Which of 11 crystals of three elements has a maximum zone-centre phonon frequency without LO shift of 346.9 cm⁻¹, within 30.0 cm⁻¹? Calculations with PET-OMAD-S in UPET, one candidate at a time, can find out.

Known values of mean atomic mass for all candidates are collected below.

```
candidate              mean atomic mass (u)
WMoO6 (Imma)                           47.0
Al4CuRu (I422)                         45.4
InCuGe (half-Heusler)                  83.7
Co3IrSi4 (R3)                          60.2
LiAu2Sb2 (I4/mmm)                     128.9
Li4BrCl3 (Cmmm)                        26.8
InBN2 (P3m1)                           38.4
Ti2PN (R-3m)                           35.2
TaVN2 (P-6m2)                          65.0
SrRh2P2 (I4/mmm)                       71.1
VMoS5 (I4mm)                           43.9
```

Guided by earlier results for crystals of three elements, the search relies on the finding that those with a higher mean atomic mass mostly show a lower maximum zone-centre phonon frequency without LO shift. First up is InCuGe, with a result of 169.4 cm⁻¹. To bring the value up, a crystal with a lower mean atomic mass is chosen: TaVN2, at 65.0 u. It gives 637.4 cm⁻¹. Joining the last two results with a straight line points to a mean atomic mass of roughly 76.6 u. That makes SrRh2P2, with 71.1 u, the next choice. It returns 363.8 cm⁻¹. That matches the target of 346.9 cm⁻¹, so this crystal is the one sought.